Which strain along [100] under uniaxial stress gives Ge2Sn2Se3S (Pm) a minimum direct gap of 2.015 eV, allowing 0.008 eV? The answer comes from calculations with PBEsol0, run in PySCF. All calculations start from structures that had been relaxed with rev-vdW-DF2. Runs can only be done at -2.4, -1.2, 0, +1.2 and +2.4 %. Nothing in between is available.

The first run, at 0 %, gives 1.940 eV. The first value lies below the target. Which way to move is not yet known, so a second run follows at −2.4 %, with 1.860 eV. From a linear estimate through the last two points, the target lies near +2.3 %. The closest available setting, +2.4 %, yields 2.012 eV. This lies within the tolerance, and the search ends.